The task was to set the biaxial strain in the (001) plane so that Zr2Ag (I4/mmm) had a density of 7.814 g/cm³, within 0.004 g/cm³. Calculations with PBEsol in Quantum ESPRESSO 7.5 answered it. We could run the calculations at -0.75, 0, +0.75 and +1.5 % and at no other settings.

We started at +1.5 %. The result was 7.755 g/cm³.

So far the result was too low. It is known that stretching a crystal usually lowers its density. That pointed to +0.75 % as the next setting. The run gave 7.786 g/cm³.

Fitting a straight line to the last two points gave about +0.07 %. At 0 %, the nearest available setting, the value was 7.815 g/cm³.

The result was close enough to the target of 7.814 g/cm³. The search ended after three runs.